Among 8 crystals that contain niobium, one with a formation energy of -0.2890 eV/atom, within 0.0700 eV/atom, is sought. Each candidate gets its own r2SCAN calculation in VASP.

The candidates, with mean nearest-neighbour distance as known from earlier calculations:

```
candidate          mean nearest-neighbour distance (Å)
Hf2Ta2NbC5 (Imm2)                                 2.25
Nb2W3Mo3 (R-3m)                                   2.76
ZrHfNbN3 (I4mm)                                   2.20
Nb5MoP3C3 (P3m1)                                  2.30
Nb5Se4 (I4/m)                                     2.64
HfTiNbN3 (P3m1)                                   2.17
Ti2NbMoO8 (C222)                                  1.97
Nb2Ge2SnC (I-4m2)                                 2.36
```

Earlier results for crystals that contain niobium show that those with a larger mean nearest-neighbour distance mostly have a higher formation energy. This guides the choice. Hf2Ta2NbC5 is calculated first and gives -0.9249 eV/atom. That is below the target, so the next candidate should have a larger mean nearest-neighbour distance: Nb2Ge2SnC, whose mean nearest-neighbour distance is 2.36 Å. It gives 0.2232 eV/atom. Following a straight line through the last two results, a mean nearest-neighbour distance of about 2.31 Å should fit. Nb5MoP3C3, with 2.30 Å, is the nearest remaining and gives -0.5830 eV/atom. Nb5MoP3C3 gave the closest result, -0.5830 eV/atom. By the rule guiding the search and the results so far, the wanted crystal needs its mean nearest-neighbour distance between 2.30 Å and 2.36 Å. No untried candidate is in that window, so the search stops after three runs.